Among 12 crystals that contain aluminium, we looked for one with a bulk modulus of 42.31 GPa, allowing 5.00 GPa, and evaluated the candidates one by one with SevenNet-l3i5 in SevenNet.

Earlier calculations provide the volume per atom for the candidates, as summarised in the table.

\begin{tabular}{lr}
\hline
candidate & volume per atom (Å³) \\
\hline
Y6ScAlN8 (C2/m) & 13.7 \\
Al2CuIr (Cmmm) & 16.4 \\
LaAlGe (I4\_1md) & 23.7 \\
AlGa2In5Sb5P3 (Pm) & 30.1 \\
Al4CdCuO8 (F-43m) & 10.3 \\
Al3CuRh (P-3m1) & 15.5 \\
ZrHfAlN3 (P3m1) & 10.9 \\
NbAlO4 (P2/c) & 10.4 \\
Al3GaAg4O8 (R-3m) & 11.7 \\
YScAl2O6 (P-3m1) & 11.3 \\
AlGa2In2P5 (R3m) & 22.9 \\
Li2Al3CuO6 (C2/m) & 9.2 \\
\hline
\end{tabular}

For crystals that contain aluminium, earlier results show a lower bulk modulus mostly where the volume per atom is larger, so this trend guides the search.

We started with LaAlGe, which gives 76.70 GPa. This is too high, so we turned to a crystal with a larger volume per atom: AlGa2In5Sb5P3, whose volume per atom is 30.1 Å³, gives 44.16 GPa. AlGa2In5Sb5P3 meets the target with 44.16 GPa, after two runs in total.